Which of the crystals of space group P4/mmm that contain oxygen has the wanted density

The target is a density of 9.554 g/cm³, within 0.200 g/cm³. The candidates are 15 crystals of space group P4/mmm that contain oxygen. They are calculated one after the other with PBE in CP2K. The mean atomic mass is known for every candidate. It is given below:

| candidate | mean atomic mass (u) |
|---|---|
| Sr2NbGaO6 | 43 |
| Re2MoO9 | 51 |
| TaAlSn2O6 | 54 |
| Na2TaNbO6 | 42 |
| SrTiSnPbO6 | 56 |
| CrMoO6 | 30 |
| SrZnSn2O6 | 49 |
| MgZrAl2O6 | 27 |
| Sr2HfNbO6 | 54 |
| BaSn2PbO6 | 68 |
| MgZnO2 | 30 |
| LaYAl2O6 | 38 |
| TaAlPb2O6 | 72 |
| Sr2CrAgO4 | 50 |
| ZrHfCO | 74 |

Earlier work on crystals of space group P4/mmm that contain oxygen links mean atomic mass to density. A higher mean atomic mass mostly comes with a higher density. The choice of candidates follows this. First comes TaAlSn2O6. The calculated density is 7.305 g/cm³. This is too low. The next candidate should have a higher mean atomic mass. ZrHfCO, at 74 u, gives 9.986 g/cm³. The last two results, joined by a straight line, suggest a mean atomic mass of about 71 u. Next is TaAlPb2O6, whose mean atomic mass of 72 u comes nearest. It gives 9.502 g/cm³. Its result lies within the tolerance of the target value, 9.554 g/cm³. This crystal is the one sought.